We searched among 12 crystals that contain oxygen for one with a minimum direct gap of 1.61 eV, within 0.09 eV, calculating the minimum direct gap with MS2 in VASP for one candidate at a time. Earlier calculations provide the formation energy for each candidate, and these values are collected in the following table.

```
candidate                  formation energy (eV/atom)
KNbO3 (Amm2)                                    -2.55
K2TaNbO6 (Fm-3m)                                -2.67
K2SrTa2O7 (I4/mmm)                              -2.87
TaSbO5 (P2/m)                                   -2.18
NaLaTi2O6 (I-42m)                               -3.23
CaZr2PbO6 (I-42m)                               -3.03
NaNbO3 (cubic perovskite)                       -2.48
BaSrHf2O6 (P4/mmm)                              -3.56
Sr2ZrHfO6 (C2/m)                                -3.53
Li2MoGeO6 (R-3)                                 -2.01
ScNbO4 (P-4m2)                                  -3.04
Bi2SeO2 (I4/mmm)                                -1.08
```

Earlier results for crystals that contain oxygen show that those with a higher formation energy mostly have a smaller minimum direct gap, and this trend guided the choice among the candidates.

For the first candidate, ScNbO4, we obtain a minimum direct gap of 2.25 eV. As the value lies above the target, the search continued with NaNbO3, which has a higher formation energy of -2.48 eV/atom and gives 2.48 eV. Against the rule of thumb, NaNbO3 yields a value further from the target, so the formation energy alone cannot account for the trend. We continued with the candidates still left. As the value lies above the target, the search continued with Li2MoGeO6, which has a higher formation energy of -2.01 eV/atom and gives 2.74 eV. The value for Li2MoGeO6 departs further from the target, against the expected trend, so the formation energy evidently does not determine the outcome on its own. We nevertheless continued the search. As the value lies above the target, the search continued with Bi2SeO2, which has a higher formation energy of -1.08 eV/atom and gives 1.57 eV. This candidate is accordingly the crystal in question, which brought the search to an end.